The question was at which thickness of a hydrogen-capped film with (110) faces the band gap of Si (diamond) would come to 0.94 eV, with a tolerance of 0.03 eV. Calculations with revTPSS in VASP 6.6.1 were used to answer it. The calculations started from crystal structures that had been relaxed with PBEsol. Runs were limited to 5.8, 7.7, 9.6 and 11.5 Å, and the answer was sought among these settings only.

Starting at 9.6 Å, the calculation returned 1.04 eV. The value was above the target. Since a single run gave no direction, we tried 7.7 Å next, which gave 1.20 eV. The last step went the wrong way, so the next run was made on the other side, at 11.5 Å. It gave 0.94 eV. This was within the tolerance, and the search ended there.